The question was which of 12 crystals of three elements had a band gap of 2.42 eV, within 0.10 eV. It was answered by LDA calculations in Quantum ESPRESSO 7.5, one candidate after another. The structures used here had first been relaxed with HSE06.

The following table lists the mean atomic mass of each candidate, which was known before any calculation.

```
candidate,mean atomic mass (u)
Ca2GeO4 (I4/mmm),31.0
BaSrO2 (P-3m1),64.2
MgGeSb2 (I-42d),85.1
Sr2TiO4 (I4/mmm),41.0
TaCd2N3 (C2/m),74.6
W3MoO12 (I4mm),52.5
ZnGeO3 (R-3),37.2
MgGeAs2 (I-42d),61.7
AgInTe2 (I-42d),119.5
SnSiO4 (P6_3mc),35.1
ZrSnS4 (P-4m2),56.4
CaHfN2 (P4/nmm),61.6
```

Earlier results for crystals of three elements showed that those with a higher mean atomic mass mostly had a smaller band gap. This guided the choice of candidates. MgGeAs2 was taken as the first candidate. Its band gap was 0.58 eV. The value fell short of the target, so the search moved to a lower mean atomic mass, taking Ca2GeO4 (31.0 u). It gave 3.25 eV. The straight line through the two latest results met the target at a mean atomic mass of about 40.5 u, and Sr2TiO4, at 41.0 u, was the nearest candidate left. It gave 1.99 eV. A straight line through the last two results put the target at a mean atomic mass of about 37.6 u. Of the crystals left, ZnGeO3 came nearest (37.2 u), and it gave 2.47 eV. This was the crystal that had been looked for, and the search ended after four runs.